This search determines the biaxial strain in the (001) plane that brings the in-plane stress of Si2GeSnO8 (Pm) to −8.234 GPa (tolerance 0.800 GPa). Each run is a PBEsol calculation in VASP 6.6.1. Runs are available only at -2, -1, +1 and +2 %.

At +1 %, the starting point, the result is 3.780 GPa. The result so far is too high. Since more stretching needs more tensile stress, the next run uses −1 %, which gives −3.807 GPa. A linear estimate from the last two runs puts the target near −2.2 %. The closest setting available is −2 %, and it yields −7.753 GPa. The result matches the target of −8.234 GPa within the tolerance, so the search stops after three runs.